We search for the strain along [1-100] under uniaxial stress that sets the mean nearest-neighbour distance of AlIn2As3 (P3m1) to 2.5395 Å within 0.0008 Å. Each run uses PBEsol in GPAW 26.7.0. Calculations are available only at -3, -2, -1 and 0 %.

Our first run uses -1 % and returns 2.5339 Å. The current result is too low. It is known that stretching a crystal usually moves its atoms apart. This points to 0 %, which yields 2.5396 Å. It matches 2.5395 Å within the tolerance. The search ends after two runs.